The task is to find, among 10 crystals that contain sulfur, one whose effective hole mass is 0.293 mₑ to within 0.040 mₑ. Each candidate is calculated in turn with PBE+D3 in CP2K 2026.2. The structures used here had already been relaxed with another method, PBE.

For each candidate, the band gap is known from previous calculations. We list these values first.

| candidate | band gap (eV) |
|---|---|
| AlInS3 (R-3) | 1.217 |
| Cd3HgSe2S2 (Cm) | 0.302 |
| Na2LiGa3Se3S3 (P31c) | 0.951 |
| Li4SiGeS6 (Cm) | 2.305 |
| Mg2Zn5Te6S (R3m) | 0.670 |
| Zn5SeS4 (R3m) | 1.457 |
| AlGaIn2S6 (Cm) | 1.058 |
| GaInS3 (Cm) | 0.851 |
| Cd5SeS4 (R3m) | 0.658 |
| Mg5SeS4 (R3m) | 2.499 |

Earlier results for crystals that contain sulfur show that those with a larger band gap mostly have a larger effective hole mass. We use this to guide the choice. We start with AlGaIn2S6. Its effective hole mass is 1.050 mₑ. Since we are above the target, we move to a smaller band gap. The candidate is Cd3HgSe2S2 (0.302 eV), and it gives 0.165 mₑ. Fitting a straight line through the last two points, we aim for a band gap of about 0.411 eV. That leads us to Cd5SeS4 (0.658 eV), which gives 0.304 mₑ. This crystal meets the target of 0.293 mₑ within the tolerance, so it is the one we were looking for. The search took three runs.